**Selecting among crystals of space group Pm that contain silver by formation energy**

Which of 12 crystals of space group Pm that contain silver has a formation energy of 0.092 eV/atom, within 0.010 eV/atom? To answer this, the formation energy is calculated with r2SCAN in VASP for one candidate after another.

For each candidate, the volume per atom has been calculated before. These values are collected in the table below.

```
candidate   volume per atom (Å³)
Cu3Ag9Sn4                   17.7
AlCu2Ag                     13.8
Ag2PdSn                     17.7
In5AgAu4                    21.8
CuAg3Sb4S8                  23.0
Ag6AsPTe8                   30.9
InCuAg4Sn2                  19.5
Ag6AsPS8                    22.0
CuAg3P4Se4                  21.8
CuAg5Sn2                    18.1
AlNiCu2Ag                   13.2
Zn3Ag3Sn2                   18.9
```

In earlier results for crystals of space group Pm that contain silver, the volume per atom and the formation energy mostly move in opposite directions, so that a larger volume per atom tends to mean a lower formation energy. The candidates are picked with this in mind. First, CuAg3P4Se4 is calculated, giving −0.100 eV/atom. That is too low. A candidate with a smaller volume per atom is needed, so AlCu2Ag (13.8 Å³) comes next and gives −0.008 eV/atom. This is too low, so the next candidate has a smaller volume per atom: AlNiCu2Ag, whose volume per atom is 13.2 Å³. It gives 0.096 eV/atom. This crystal meets the requirement, and the search ends here.